Using VASP 6.6.1 with PBEsol, runs at several values of the pressure are made until the density of Ti7C2N5 (C2/m) is within 0.010 g/cm³ of 5.450 g/cm³. Runs are available only at the following settings: 0, 4, 8 and 12 GPa.

The search starts at 0 GPa, which gives 5.374 g/cm³.

The value so far is too low. Since pressure raises the density, the next setting to try is 8 GPa, and it gives 5.517 g/cm³.

A linear estimate from the last two runs points to about 4.3 GPa. The run is made at 4 GPa, the nearest available setting, and yields 5.447 g/cm³.

The result lies within the tolerance, and the search is finished.